From 10 crystals of four elements, find one with a formation energy of -0.4666 eV/atom, to within 0.0900 eV/atom. Candidates are calculated singly with PBE in VASP. For all candidates, the mean atomic mass is given below:

```
candidate    structure  mean atomic mass (u)
ZnCdNi4O8        I-4m2                    39
ScAl2BiO6           R3                    40
La2AlBiO6       P4/mmm                    61
Ti2SnPbS6       P4/mmm                    61
ZrTaSi2Ge2          P2                    79
Ta2W2CN3          Fmm2                    98
DyFe2Co2B         Cmm2                    67
AlGa3InP5          R3m                    51
Li12IBr2Cl9       C2/m                    29
Li4TaNb3O12         R3                    34
```

For crystals of four elements, earlier results suggest that a higher mean atomic mass mostly comes with a higher formation energy. The candidates are picked with this in mind.

The first candidate is ZnCdNi4O8, with a formation energy of -0.9078 eV/atom. Since the value is too low, the search moves to a higher mean atomic mass. The choice is AlGa3InP5 (51 u), which gives -0.4038 eV/atom. That matches the target of -0.4666 eV/atom, and the search stops after two runs.